Calculations with PET-OMat-S in UPET are used to identify which of 12 crystals of space group P3m1 has an elastic constant C44 of 57 GPa, to within 5 GPa. They are done one candidate at a time. Earlier calculations give the mean nearest-neighbour distance for each candidate, as shown below.

```
candidate,mean nearest-neighbour distance (Å)
Ti2MoCN2,2.12
TiInAs2,2.56
ScAl4BN6,1.84
Ga2InP3,2.41
MgBeCd2S4,2.37
In3Ni2Au3Pd4,2.69
NbMoSiC,2.31
In7Pd2Sn3,2.89
VW2CN2,2.15
GeSn,2.65
CoNi2Cu2Pt,2.50
Mg4SiSn3As8,2.53
```

The choice is guided by earlier results for crystals of space group P3m1, which show that those with a larger mean nearest-neighbour distance mostly have a lower elastic constant C44.

The search opens with TiInAs2. Its elastic constant C44 is 8 GPa. The value is below the target, which points to a smaller mean nearest-neighbour distance. Accordingly, NbMoSiC (mean nearest-neighbour distance 2.31 Å) is calculated and gives 151 GPa. The last two results indicate, by a linear estimate, a mean nearest-neighbour distance of roughly 2.47 Å. Among those left, CoNi2Cu2Pt with 2.50 Å is nearest, and its result is 60 GPa. With this value the target of 57 GPa is met within the tolerance, and this crystal is taken as the one sought.